## Searching crystals that contain nitrogen for a given shear modulus

Out of 11 crystals that contain nitrogen, we want the one with a shear modulus of 30.5 GPa, give or take 4.0 GPa. Each candidate gets its own SevenNet-0 run in SevenNet 0.13.0. Here is what earlier calculations give for the formation energy of each candidate.

| candidate | formation energy (eV/atom) |
|---|---|
| ZrHf2CN (R3m) | -1.14 |
| TaVN2 (Imm2) | -0.98 |
| EuSnAsN (P3m1) | -0.07 |
| Al2Ga3InAs4N2 (Cm) | -0.25 |
| HfTiCN (I-4m2) | -1.40 |
| YScInN3 (P3m1) | -1.12 |
| AlGa4P2N3 (Cm) | -0.29 |
| Sn3N4 (P6_3/m) | 0.24 |
| Hf5GeN8 (Pm) | -1.31 |
| ZrHf5N2 (C2) | -1.01 |
| Zr2HfCN2 (I4mm) | -1.50 |

Here is a useful trend. Among crystals that contain nitrogen, when the formation energy is higher, the shear modulus is mostly lower. Earlier results show this. We follow it.

1. First candidate: ZrHf2CN. Result: 55.6 GPa.
2. Above target. Next is TaVN2, whose formation energy is higher, at -0.98 eV/atom. We get 106.8 GPa.
3. That's the wrong way for TaVN2, even though the rule of thumb said otherwise. So the formation energy isn't everything. The search goes on. Because the value is too high, the search turns to EuSnAsN, which has a higher formation energy (-0.07 eV/atom). The calculation gives 5.1 GPa.
4. From the last two points, a straight line gives a formation energy of roughly -0.30 eV/atom. AlGa4P2N3 is closest among the rest, at -0.29 eV/atom. We get 33.5 GPa.

That does it. The value for AlGa4P2N3 is 33.5 GPa, within range of 30.5 GPa.